Among 11 crystals of space group Pm-3m, the aim is one with a bulk modulus of 91 GPa, give or take 8 GPa. The bulk modulus is calculated with HSE06 in the unnamed plane-wave code for one candidate after another. Each candidate's mean nearest-neighbour distance has been calculated before, and the values are listed below.

| candidate | mean nearest-neighbour distance (Å) |
|---|---|
| Al8Co3Ni | 2.42 |
| Ba3GaO | 2.95 |
| Y3ScO | 2.64 |
| CoPd3Si8 | 2.36 |
| Hf3InN4 | 2.28 |
| AlIn3Se4 | 2.88 |
| HfIn3N4 | 2.33 |
| Lu3MgO | 2.56 |
| Cd8Cu3Pt | 2.73 |
| HfV3C4 | 2.13 |
| Ta3NbB4 | 2.29 |

Earlier results for crystals of space group Pm-3m show that those with a larger mean nearest-neighbour distance mostly have a lower bulk modulus, which helps guide the choice. Starting with Ba3GaO, the calculation gives 34 GPa. To bring the value up, a crystal with a smaller mean nearest-neighbour distance is chosen: Cd8Cu3Pt, at 2.73 Å. It gives 62 GPa. A straight line through the last two results puts the target at a mean nearest-neighbour distance of about 2.50 Å. Of the candidates left, Lu3MgO comes nearest (2.56 Å), and it gives 76 GPa. A linear estimate aims at a mean nearest-neighbour distance of about 2.38 Å, and CoPd3Si8, at 2.36 Å, is the nearest candidate remaining. It gives 155 GPa. Too high, then. Next is Al8Co3Ni, whose mean nearest-neighbour distance of 2.42 Å is larger, and it yields 125 GPa. In the end, no crystal turned up. Between 2.42 Å and 2.56 Å is where the mean nearest-neighbour distance of the sought crystal ought to fall, according to both the rule behind the search and the values obtained so far, but every candidate not yet tried lies outside that band. The best near miss was Lu3MgO, at 76 GPa.